Among 17 crystals that contain germanium, we seek one with a volume per atom of 21.76 Å³ ± 0.70 Å³, computing candidates in turn with r2SCAN+rVV10 using the unnamed code. The table gives the known mean atomic mass of every candidate.

```
candidate,mean atomic mass (u)
Ba2GeSnF8 (P4mm),51
Si3Ge2Sn2C3 (R3m),50
Sr2ZrGeO6 (Amm2),44
In2Ge2Te5 (P-3m1),113
PtGe (zinc blende),134
NiPtGe (P4/nmm),109
Ca2GeSnF8 (P4mm),35
GeBiSb3S7 (P3m1),73
Ge2SeS (P2_1/m),64
GePb6C5 (P3m1),115
Ga2GeSb2Se7 (P3m1),84
Ge2Bi2Te5 (P-3m1),133
GeSb4Te7 (P-3m1),121
TiGeO4 (Cmmm),31
Ge2SeS (Pm),64
ZnGeO2 (P4mm),43
PtIr3Si3Ge (Pm),116
```

For crystals that contain germanium, earlier results link a higher mean atomic mass mostly to a larger volume per atom. This guides the selection.

First, ZnGeO2 is calculated: 14.35 Å³. This is too low, so a crystal with a higher mean atomic mass follows: GeBiSb3S7 (73 u), giving 23.90 Å³. This is too high, so a crystal with a lower mean atomic mass follows: Ge2SeS (P2_1/m) (64 u), giving 22.37 Å³. This crystal is the one sought, and the search ends.